We want to find the biaxial strain in the (0001) plane at which Li2TaNbO6 (R3) has a mean nearest-neighbour distance of 1.9463 Å, to within 0.0010 Å, using PBE calculations in VASP. Calculations are available only at the following settings: -1.5, -0.75, 0, +0.75 and +1.5 %.

Starting at +0.75 %, the result is 1.9675 Å. With the result too high, we can rely on a simple physical fact: stretching a crystal usually moves its atoms apart. The setting that this suggests next is -0.75 %, and it gives 1.9529 Å. A linear estimate from the last two points puts the target near -1.43 %, so we run at -1.5 %, the closest setting, and obtain 1.9458 Å. The result lies within the tolerance of the target value, so no further runs are needed.